At which biaxial strain in the (0001) plane does the volume per atom of Cd2PbSe2S (P-3m1) reach 24.16 Å³, to within 0.04 Å³? Calculations with WC in SIESTA answer this. The available settings are 0, +1.2, +2.4 and +3.6 %, and no others.

At 0 %, the first calculation gives 23.65 Å³. +2.4 % is tried next because the value so far is too low and stretching a crystal usually gives it more volume. The result is 24.17 Å³. This lies close enough to the target of 24.16 Å³, and the search stops after two runs.